Finding the pressure at which BAs (zinc blende) reaches a target heat capacity at 300 K

Calculations with PBEsol in Quantum ESPRESSO are used to determine the pressure at which the heat capacity at 300 K of BAs (zinc blende) equals 16.84 J/(K·mol of atoms), within a tolerance of 0.04 J/(K·mol of atoms). Runs are available at 0, 3, 6, 9 and 12 GPa and at no other settings.

We begin at 9 GPa and obtain 16.50 J/(K·mol of atoms). This lies below the target. A second run at 6 GPa is needed to establish the direction, and it gives 16.71 J/(K·mol of atoms). A straight line through the last two runs reaches the target at about 4.1 GPa. The nearest available setting is 3 GPa, which gives 16.93 J/(K·mol of atoms). The settings 3 GPa and 6 GPa are neighbours, and the target of 16.84 J/(K·mol of atoms) lies between their results, but neither result is within the tolerance. The closer of the two is 3 GPa, with 16.93 J/(K·mol of atoms). A straight line between the two results reaches the target at about 4.2 GPa.